Using HSE06 in VASP 6.6.1, I look for the biaxial strain in the (0001) plane at which ScGaIn2N4 (P3m1) reaches a band gap of 1.782 eV, within 0.005 eV. The geometries come from an earlier relaxation with PBE. I can run calculations only at the following settings: -2.4, -1.2, 0, +1.2 and +2.4 %.

My first run is at 0 %. It gives 1.813 eV.

That is too high, and one run does not show which way to go, so I try +2.4 %. It gives 1.734 eV.

A linear estimate from the two latest runs gives about +0.9 %. The closest setting I can use is +1.2 %. It gives 1.779 eV.

This meets the target within the tolerance, which ends the search after three runs.

I summarise all of these runs in the following table, in the order made.

| strain (%) | band gap (eV) |
|---|---|
| 0 | 1.813 |
| 2.4 | 1.734 |
| 1.2 | 1.779 |